**Lattice parameter a of Cd3BiAs2N (P-6m2) as a function of pressure, and where it meets the target**

The question here is at which pressure the lattice parameter a of Cd3BiAs2N (P-6m2) reaches 4.21 Å, within 0.01 Å. I answered it with LDA calculations in VASP 6.6.1. Keep in mind that we can run it at 0, 1.5, 3, 4.5 and 6 GPa, and at no other setting.

Starting at 0 GPa, the result was 4.31 Å. The value so far is too high. Since pressure usually shortens the lattice parameters, the next setting belongs on the side that corrects this, so I tried 3 GPa, which gives 4.24 Å.

The linear estimate from the two latest runs is about 4.3 GPa. At 4.5 GPa, the nearest setting available, the result was 4.21 Å. This result is close enough to 4.21 Å, so no further runs are needed. The search took three runs in total.